The question was at which share of N replaced by C the formation energy of Nb4N5 (I4/m) reached -0.52 eV/atom, within 0.05 eV/atom. I answered it with calculations using PBE in VASP. The set of settings open to calculation was 0, 20, 60, 80 and 100 %, and nothing else.

My first run was at 20 %. It gave -0.89 eV/atom. This was too low. With only one result I could not tell which way to move, so the second run was at 80 %, giving -0.30 eV/atom. Drawing a straight line through the last two results put the target at roughly 58 %, so I ran the closest available setting, 60 %. It gave -0.51 eV/atom. So the answer was 60 %, where the value came out at -0.51 eV/atom. In total the search needed three runs.